Target electron affinity among films with (11-20) faces

This section searches 13 films with (11-20) faces for an electron affinity of 3.2 eV ± 0.1 eV. Calculations use HSE06@PBE in GPAW 26.7.0, one candidate at a time. Crystal structures were relaxed with PBE before these calculations.

Table: band gap per candidate, from earlier calculations.

| candidate | crystal structure | film | band gap (eV) |
|---|---|---|---|
| PbSb2O6(11-20) | P-31m | 8.1 Å | 3.499 |
| Ga3AsP2(11-20) | P3m1 | 5.9 Å | 1.081 |
| ZnCdSe2(11-20) | R3m | 16.8 Å | 1.942 |
| LaLu2YO6(11-20) | – | 8 Å, Y at the surface | 4.178 |
| AlGaSbP(11-20) | R3m | 8.3 Å | 1.504 |
| MgZnO2(11-20) | P-6m2 | 3.5 Å | 3.099 |
| Ga2AsP(11-20) | – | 8 Å, As at the surface | 2.244 |
| Zn2TeS(11-20) | R3m | 4.1 Å | 3.524 |
| SrCaBr4(11-20) | R-3m | 10.4 Å | 4.811 |
| Al2GaP3(11-20) | P3m1 | 3.9 Å | 2.934 |
| GaInN2(11-20) | R3m | 10.2 Å | 1.405 |
| Ca2NCl(11-20) | P-3m1 | 5.4 Å | 1.295 |
| LiAlO2(11-20) | R-3m | 7.1 Å | 4.897 |

In earlier results for films with (11-20) faces, band gap and electron affinity mostly move in opposite directions: a larger band gap means a smaller electron affinity. This informs which candidate is tried.

The search starts with GaInN2(11-20), which gives 4.7 eV. Since the value is above the target, MgZnO2(11-20) is chosen for its larger band gap (3.099 eV). Result: 3.2 eV. This is the crystal being searched for, and the search ends.